To determine the biaxial strain in the (001) plane that gives CoSi2 (fluorite) a density of 5.06 g/cm³ (within 0.01 g/cm³), I performed calculations with PBEsol in VASP 6.6.1. The available data are limited to the settings -1, -0.5, 0, +0.5 and +1 %.

At 0 %, the starting point, the result is 5.10 g/cm³. The search has so far produced a value that is too high. As stretching a crystal usually lowers its density, the setting to try next is +0.5 %. Its result is 5.08 g/cm³.

The straight line through the previous two results meets the target near +1.00 %. I chose +1 % as the closest setting and obtained 5.06 g/cm³. That is close enough to 5.06 g/cm³, and the search is complete.